For InAlN2 (R-3m), the shear strain between [1-100] and [0001] is varied until the band gap reaches 1.77 eV within 0.01 eV. Each run is a PBEsol calculation in GPAW. No values are stored for settings other than 0, +1.12, +2.25 and +3.38 %.

The search opens with a run at 0 %, which gives 1.95 eV.
Starting from an end of the range produced a value that was too high, so all remaining candidates lie on one side. Next in line is +1.12 %, with a result of 1.91 eV.
Still short of the target, though in the right direction. Going on to +2.25 % gives 1.84 eV.
By a linear estimate from the last two runs, the target lies at about +3.4 %. Running at +3.38 %, the nearest available setting, gives 1.77 eV.
Since this lies within the tolerance of the target, no further runs are needed.